Screening of crystals that contain ruthenium for a target density of states near the Fermi level

The search concerns which of 8 crystals that contain ruthenium has a density of states near the Fermi level of 0.563 states/eV per atom to within 0.020 states/eV per atom. Candidates are evaluated one by one using PW91 in FLEUR. The geometries used here were obtained from an earlier relaxation with r2SCAN. The mean atomic mass of each candidate, known beforehand, is listed below.

| candidate | structure | mean atomic mass (u) |
|---|---|---|
| NbRu2 | I4/mmm | 98.35 |
| TaNbRu6 | P4/mmm | 110.03 |
| RhRu2 | C2/c | 101.68 |
| Ru3Mo2 | P-3m1 | 99.02 |
| RuMo | P-3m1 | 98.51 |
| Ru2Mo | I4/mmm | 99.36 |
| Ru2W | I4/mmm | 128.66 |
| Nb3RuCN2 | I4mm | 59.97 |

Among crystals that contain ruthenium, a higher density of states near the Fermi level has mostly been found together with a higher mean atomic mass in earlier work. The selection is guided accordingly.

The first candidate, TaNbRu6, yields a density of states near the Fermi level of 1.163 states/eV per atom. Since this result is too high, a crystal with a lower mean atomic mass is selected next: Nb3RuCN2, with 59.97 u, which gives 0.577 states/eV per atom. The target of 0.563 states/eV per atom is thus met by this crystal, and no further candidates were examined.